This section asks what pressure brings the product of resistivity and mean free path of Sc (hcp) to 8.45 ×10⁻¹⁶ Ω m². A tolerance of 0.03 ×10⁻¹⁶ Ω m² applies, and the calculations use PBE in VASP 6.6.1. The accessible settings are limited to 0, 1.5, 3 and 4.5 GPa.

A first run at 0 GPa gives 9.02 ×10⁻¹⁶ Ω m². The first run used an extreme setting, and its value was too high. Only settings on one side therefore remain. The next run uses 3 GPa. It gives 8.64 ×10⁻¹⁶ Ω m². Drawing a straight line through the two latest points places the target near 4.5 GPa. The run is made at 4.5 GPa, the nearest available setting, and gives 8.44 ×10⁻¹⁶ Ω m². This lies within the tolerance of the target, and the search ends.